Which biaxial strain in the (10-10) plane gives Ga2In2As3P (P3m1) a volume per atom of 25.66 Å³ within 0.05 Å³? Calculations with GFN1-xTB in tblite answer this. No settings other than 0, +1, +2 and +3 % can be run.

The search begins at 0 %, with a result of 24.78 Å³. The value so far is too low. Since stretching a crystal usually gives it more volume, the next run uses +2 %, which gives 25.37 Å³.

By a linear estimate, the target lies at about +3.0 %. The next run uses +3 %, the nearest available, and gives 25.69 Å³. The tolerance is met, and the search concludes.